Screening crystals of space group P4/nmm for a given maximum zone-centre phonon frequency without LO shift

Which of 10 crystals of space group P4/nmm has a maximum zone-centre phonon frequency without LO shift of 165.3 cm⁻¹, within 10.0 cm⁻¹? The maximum zone-centre phonon frequency without LO shift is calculated with r2SCAN in the unnamed code, one candidate at a time. The table gives the mean atomic mass, already known, for every candidate.

| candidate | mean atomic mass (u) |
|---|---|
| NaLiTe | 52.51 |
| BaAl2 | 63.76 |
| LiFeP | 31.25 |
| BaGa2 | 92.26 |
| LiCdBi | 109.44 |
| ZrIrP2 | 86.35 |
| HfAg | 143.18 |
| BaIn2 | 122.32 |
| NbCrN | 52.97 |
| NaAgTe | 86.15 |

The choice rests on earlier results for crystals of space group P4/nmm, in which a higher mean atomic mass mostly comes with a lower maximum zone-centre phonon frequency without LO shift.

The first candidate is LiFeP, and its maximum zone-centre phonon frequency without LO shift comes out as 420.8 cm⁻¹. Too high, so the search moves to a higher mean atomic mass. ZrIrP2, at 86.35 u, gives 376.6 cm⁻¹. The result is too high. Next is HfAg, whose mean atomic mass is higher at 143.18 u, and it gives 165.1 cm⁻¹. Its result matches the target of 165.3 cm⁻¹ within the tolerance, and the search stops after three runs.